At what biaxial strain in the (001) plane does the mean nearest-neighbour distance of WMoO6 (Pmm2) come to 1.827 Å, within 0.004 Å? To answer this, we carried out PET-OMat-S calculations with UPET 0.3.1. The setting can take only the values -2.4, -1.2, 0, +1.2 and +2.4 %, and no other values were available for the calculations.

The search begins at +1.2 %, with a result of 1.865 Å.

At this point the value is too high. It is known that stretching a crystal usually moves its atoms apart. Following this, we chose −1.2 %, which gives 1.829 Å.

This value is close enough to the target of 1.827 Å, and no further runs are needed.